A search for band gap among crystals of space group R-3

This search uses LDA in GPAW 26.7.0 to calculate the band gap of 13 crystals of space group R-3, one at a time, until one comes to 4.46 eV within 0.10 eV. The geometries come from an earlier relaxation with r2SCAN. The table below gives the known mean atomic mass of each candidate.

| candidate | mean atomic mass (u) |
|---|---|
| La3Ir2 | 160.2 |
| AgPO3 | 37.4 |
| La3Rh2 | 124.5 |
| VAgO3 | 41.4 |
| La3Pt2 | 161.4 |
| ZnGeO3 | 37.2 |
| Li2MgC2O6 | 14.4 |
| KAuC2N2 | 48.0 |
| Ba2SrWO6 | 64.2 |
| La3Co2 | 106.9 |
| TiZnCl6 | 40.7 |
| Li2MoGeO6 | 27.8 |
| Zr3Hf3AlPb | 130.4 |

Previous results for crystals of space group R-3 point to a simple pattern. Where the mean atomic mass is higher, the band gap is mostly smaller, and the search follows that.

1. Candidate one is TiZnCl6, and it gives 1.66 eV.
2. Below target. Next is Li2MgC2O6, chosen for its lower mean atomic mass (14.4 u), and it gives 4.40 eV.

This is the crystal we were looking for, found after two runs.